Take InTlSeS (P4/mmm). We change its pressure until the volume per atom is 25.0 Å³, within 0.1 Å³. The calculations are PBE, done in VASP. Nothing between the listed points is computed. The available settings are 0, 0.5, 1 and 2 GPa.

At 0 GPa, the first run gives 25.5 Å³. Right now we are too high. From physics, pressure lowers the volume per atom. So the next run should use 1 GPa. That run gives 25.0 Å³. That is close enough to the target. The search took two runs.